The task was to find the pressure at which the volume per atom of RhO2 (rutile) reached 10.269 Å³, within 0.010 Å³. This was determined with PBEsol calculations in Quantum ESPRESSO 7.5. The available runs covered 0, 1.5, 3 and 6 GPa, and nothing in between or beyond.

Run one was done at 0 GPa and gave 10.305 Å³.
The last result was too high. The next setting, 1.5 GPa, was chosen on the side indicated by the fact that pressure lowers the volume per atom. It gave 10.247 Å³.
No setting met the tolerance. The target of 10.269 Å³ lay between the results for the neighbouring settings 0 GPa and 1.5 GPa, but neither result was close enough. The closest was 1.5 GPa, with 10.247 Å³. Linear interpolation between the two put the target at about 0.9 GPa.